Our target is a band gap of 1.25 eV for GeSe (single layer), within 0.02 eV. We vary the share of Se replaced by S and calculate each setting with r2SCAN in VASP. The calculations start from crystal structures that LDA has already relaxed. Here the calculation accepts only a few settings, namely 0, 25, 50, 75 and 100 %.

We start with 100 % and obtain 1.47 eV.
Our first choice is the setting at one end of the range, and the result is too high. Only one side is left to search. We continue with 75 %, which gives 1.32 eV.
The last step goes the right way but not far enough, so we move on to 50 %. It gives 1.21 eV.
No available setting meets the tolerance. The target of 1.25 eV falls between 50 % and 75 %, of which 50 % comes closer with 1.21 eV. Interpolating linearly between them, we expect the target at roughly 59 %.

The table below lists every run described above, in the order in which we made them.

| share replaced (%) | band gap (eV) |
|---|---|
| 100 | 1.47 |
| 75 | 1.32 |
| 50 | 1.21 |